# Mean nearest-neighbour distance of Ca2Ti2MnO8 (C2/m) as a function of biaxial strain in the (001) plane

For Ca2Ti2MnO8 (C2/m), the biaxial strain in the (001) plane is sought at which the mean nearest-neighbour distance equals 1.989 Å, with a tolerance of 0.001 Å. The values are obtained from calculations with PET-OMat-S in UPET. Results can be obtained at -1, 0, +1 and +2 %, and at no other settings.

At 0 %, the first run produces a value of 1.986 Å. The result so far is too low. The relation that stretching a crystal usually moves its atoms apart determines the side on which the search continues, and the calculation at +1 % yields 1.989 Å. The target is thereby reached within the tolerance, and the search closes after two runs.